## Locating a wanted density among crystals of three elements

The task is to find which of 12 crystals of three elements has a density of 9.3 g/cm³, to within 0.2 g/cm³. Calculations with HSE06 in the unnamed code give the density of one candidate at a time.

The known mean atomic mass of the candidates is collected in the following table.

| candidate | structure | mean atomic mass (u) |
|---|---|---|
| Hf3VN4 | Pmmm | 80.3 |
| Ti5C2N3 | P-6m2 | 30.5 |
| MgVN2 | P3m1 | 25.8 |
| CaMnF6 | Fm-3m | 26.1 |
| CoNiSe2 | R-3m | 68.9 |
| TiNbAl4 | Amm2 | 41.5 |
| HfSnO4 | I4_1md | 60.2 |
| MnPdO2 | R-3m | 48.3 |
| Zn2SO | Pmc2_1 | 44.7 |
| Gd3GaO6 | Cm | 63.7 |
| Sr2MgS3 | P-3m1 | 49.3 |
| Ti2AlC | R-3m | 33.7 |

Earlier results indicate that, within crystals of three elements, the density is mostly higher where the mean atomic mass is higher. This trend guides the selection.

A calculation for CaMnF6, the first candidate, yields 2.6 g/cm³. The value lies below the target, and CoNiSe2, with a higher mean atomic mass of 68.9 u, comes next. The calculation yields 6.0 g/cm³. That is too low, so the next candidate has a higher mean atomic mass: Hf3VN4, at 80.3 u. It gives 11.9 g/cm³. No untried candidate has a mean atomic mass between 68.9 u and 80.3 u, the range in which the results so far and the guiding rule place the wanted crystal. The search therefore ends here, after three runs. It comes closest to the target of 9.3 g/cm³ with Hf3VN4, at 11.9 g/cm³.